For AlCuO2 (P6_3/mmc), we look for the biaxial strain in the (0001) plane at which the minimum direct gap comes to 2.572 eV, allowing 0.006 eV either way. We use PBEsol in VASP 6.6.1 for each calculation. For this question, the runs are limited to -1.2, 0, +1.2 and +2.4 %. Other settings cannot be computed here.

For a start, we try 0 %, which gives 2.533 eV. Since the value is too low and we do not yet know which way to go, we add a run at -1.2 %, which gives 2.496 eV.

The linear estimate from the last two runs is about +1.3 %. The closest setting we can use is +1.2 %, which gives 2.571 eV. This falls within the tolerance, so the search is finished.